We determine the biaxial strain in the (001) plane at which SnSeS (Cm) has a strain normal to the plane of 1.3 %. The tolerance is 0.1 %. Calculations use r2SCAN+D3(BJ) as implemented in VASP. Calculations are available only at -2, -1, +1 and +2 %.

The initial setting is +2 %. It yields -1.5 %.

The current result is too low. It is known that a crystal that is stretched in a plane usually gets thinner across it. This points to -1 %, which yields 0.6 %.

The last two runs define a straight line. This line meets the target at about -2.0 %. We use -2 %, the nearest available setting, and obtain 1.3 %.

This is within the tolerance, so no further run is needed.